The aim is to find the biaxial strain in the (001) plane at which the volume per atom of ScAlN2 (P4/mmm) reaches 10.314 Å³, within 0.030 Å³. This is determined by calculations with r2SCAN in VASP 6.6.1. Runs can be performed at 0, +1.2, +2.4 and +3.6 %, and at no other setting.

Starting at 0 %, the calculation returns 10.053 Å³.

It is known that stretching a crystal usually gives it more volume. As the value was too low, the search moved to +2.4 %, and the result was 10.380 Å³.

With the target between the results at 0 % and +2.4 %, +1.2 % is chosen next. The result is 10.214 Å³.

The target of 10.314 Å³ falls between the results for +1.2 % and +2.4 %, which are neighbouring settings. Both results miss it by more than the tolerance. The nearest is +2.4 %, which gives 10.380 Å³. On a straight line between the two, the target corresponds to roughly +1.9 %.